Searching crystals of space group R-3m for a chosen shear modulus

Here are 12 crystals of space group R-3m. We want one whose shear modulus comes to 19.8 GPa, within 4.0 GPa. Candidates are calculated one after another with PBE in VASP.

Earlier calculations already give the volume per atom of each candidate. The table below lists them.

\begin{tabular}{lr}
\hline
candidate & volume per atom (Å³) \\
\hline
LiAlTe2 & 24.700 \\
CsS2O6 & 11.511 \\
CdPbSe2 & 26.699 \\
YAlN2 & 11.573 \\
CsRbH2 & 30.425 \\
Li2TaCo3O8 & 9.900 \\
Pb2TeSe & 32.446 \\
Ti2TaB6 & 8.793 \\
Y2ScInN4 & 13.488 \\
NaAsF4 & 13.162 \\
Li7Cu2N3 & 10.935 \\
CsKBr2 & 43.798 \\
\hline
\end{tabular}

Earlier results for crystals of space group R-3m show a pattern. Those with a larger volume per atom mostly have a lower shear modulus. That helps steer the search. The search opens with Li2TaCo3O8. Its shear modulus is 63.8 GPa. The result is too high. The next pick is Y2ScInN4, with a larger volume per atom of 13.488 Å³. It returns 100.3 GPa. With Y2ScInN4, the value went the wrong way. The volume per atom clearly does not tell the whole story. We continue. To bring the value down, you take CdPbSe2, with a larger volume per atom (26.699 Å³), and obtain 21.5 GPa. That result is close enough to the target of 19.8 GPa. The search ends with this crystal.